A crystal with the wanted density, picked from crystals that contain chlorine

We want a crystal with a density of 3.213 g/cm³, within 0.060 g/cm³, from a list of 11 crystals that contain chlorine. Method: optB88-vdW, program: CP2K 2026.2, one candidate per run.

The candidates with their known mean atomic mass:

| candidate | structure | mean atomic mass (u) |
|---|---|---|
| TiCl4 | P2/c | 37.93 |
| SnPbCl4 | Pmn2_1 | 77.95 |
| Cs2ScAgCl6 | Fm-3m | 63.13 |
| Cs2AgSbCl6 | Fm-3m | 70.81 |
| Cs2AgBiCl6 | Fm-3m | 79.54 |
| Cs2LiBiCl6 | Fm-3m | 69.44 |
| ZrCl4 | C2/c | 46.60 |
| NbSbCl8 | Cmmm | 49.83 |
| Cs2SnBr2Cl4 | I4/mmm | 76.24 |
| Li2BrCl | P3m1 | 32.31 |
| Ti3Br4Cl2F6 | C2/m | 43.21 |

For crystals that contain chlorine, past results show mean atomic mass and density mostly rising together: a higher mean atomic mass, a higher density. That steers the search. We started with ZrCl4. Its density comes out at 2.890 g/cm³. Too low, so we chose Cs2ScAgCl6, with a higher mean atomic mass of 63.13 u. It gives 3.660 g/cm³. A straight line through the last two results puts the target at a mean atomic mass of about 53.53 u. Of those left, NbSbCl8 (49.83 u) is closest, and it gives 3.048 g/cm³. Search closed after three runs without a hit. Going by the results so far and the rule we used to steer the search, the crystal we want should have a mean atomic mass between 49.83 u and 63.13 u, but none of the remaining candidates falls in that window. The closest was NbSbCl8, at 3.048 g/cm³.